### Finding the pressure for a set volume per atom in GeSb2Se4 (I-4m2)

This entry finds the pressure at which the volume per atom of GeSb2Se4 (I-4m2) reaches 24.969 Å³, within 0.030 Å³. Calculations with PBEsol in the unnamed plane-wave code supply each value. Runs are possible at 0, 0.5, 1 and 1.5 GPa only.

The initial setting is 0 GPa, and the result is 25.384 Å³. So far the result is too high, and pressure lowers the volume per atom. The next run therefore uses 1 GPa and yields 24.964 Å³. This result is close enough to 24.969 Å³, and the search ends after two runs.